## Finding the pressure that gives ScNbO4 (P-4m2) a chosen change in volume per atom

I tried to determine the pressure at which ScNbO4 (P-4m2) reaches a change in volume per atom of -5.3 %, allowing a deviation of 0.3 %. All runs were done with PBE in Quantum ESPRESSO. My calculations are limited to the settings 5, 10, 15 and 20 GPa.

For a starting point I chose 20 GPa. This gave -9.2 %. The starting setting was already at the limit of the range, and the value was too low, so only one direction was left to search. The run with 15 GPa gave -7.4 %. A linear estimate from the last two runs put the target at about 9.2 GPa. I could not use that value exactly, so I ran 10 GPa instead and obtained -5.3 %. That is close enough to the target of -5.3 %, and the search ended after three runs.